# Screening crystals of three elements for a specified maximum zone-centre phonon frequency without LO shift

The aim here is to identify, among 14 crystals of three elements, a crystal whose maximum zone-centre phonon frequency without LO shift equals 223.89 cm⁻¹ within 30.00 cm⁻¹. Candidates are calculated one after another with PET-OMAD-S in UPET 0.3.1. Earlier calculations provide the mean nearest-neighbour distance for every candidate, as given in the following table.

| candidate | structure | mean nearest-neighbour distance (Å) |
|---|---|---|
| HfTiN | Pmn2_1 | 2.1214 |
| YInCu2 | Heusler | 2.8312 |
| W2Si3Ge | Amm2 | 2.6060 |
| ReW3O12 | Cm | 1.8417 |
| HfNb7N8 | Cmmm | 2.1694 |
| HfTiSi4 | F222 | 2.5830 |
| MoTeO6 | P4mm | 1.8622 |
| Sc3TiN4 | Pm-3m | 2.1947 |
| TiCoAs | half-Heusler | 2.4001 |
| Hf2AlC | R-3m | 2.4337 |
| Ca2AgAu | Heusler | 3.1168 |
| ZrMoN2 | R-3m | 2.2001 |
| Ca2PI | R-3m | 2.9491 |
| ZrMoSi2 | Pmmm | 2.6245 |

In earlier results for crystals of three elements, the mean nearest-neighbour distance and the maximum zone-centre phonon frequency without LO shift mostly move in opposite directions, those with a larger mean nearest-neighbour distance having a lower maximum zone-centre phonon frequency without LO shift. This serves as a guide to the choice.

The first candidate is ZrMoSi2, for which the maximum zone-centre phonon frequency without LO shift comes out as 431.16 cm⁻¹. To lower the result, the search moves to a larger mean nearest-neighbour distance, selecting Ca2PI (2.9491 Å). The value obtained is 251.68 cm⁻¹. This crystal is therefore the one sought, and the search ends.